Calculations with PET-OMat-S in UPET 0.3.1 are used to locate the strain along [0001] under uniaxial stress at which the density of Ga3InN4 (P3m1) reaches 6.227 g/cm³ to within 0.005 g/cm³. Runs are limited to -3, -2, -1 and 0 %, and no intermediate settings are available.

At −1 %, the starting point, the result is 6.194 g/cm³. Physically, stretching a crystal usually lowers its density. As the value so far is too low, the next run was made with −2 %, which yields 6.227 g/cm³. The target value is thus reached within the tolerance, and the search ends at this point.